This section determines the strain along [11-20] under uniaxial stress for which MgTl3 (P6_3/mmc) has a transverse strain of -0.686 %, with a tolerance of 0.100 %. The calculations were done with Quantum ESPRESSO 7.5 at the LDA level. Runs are limited to -3, -1.5, +1.5 and +3 %.

A first calculation at -3 % yields 1.420 %. The last value is too high. Because a crystal that is stretched in one direction usually shrinks across it, the search moves to +1.5 %. The result there is -0.724 %. The result is within the tolerance, so no further runs are needed. Total: two runs. An interpolation between the runs places the exact value of -0.686 % near +1.42 %.